At what share of S replaced by Se does LaS (rock salt) have a density of 6.41 g/cm³, within 0.04 g/cm³? This is determined by calculation, using PBEsol in the unnamed plane-wave code. For this study, calculations are possible at 0, 25, 50, 75 and 100 % and at no other setting.

Starting at 0 %, the value obtained is 5.80 g/cm³. Starting from an extreme setting produced a value that is too low, so every remaining candidate lies on the opposite side. Running 50 % next yields 6.23 g/cm³. Drawing a straight line through the two most recent results puts the target near 71 %. At 75 %, the closest available setting, the result is 6.44 g/cm³. This is within tolerance of the target, so the search ends after three runs.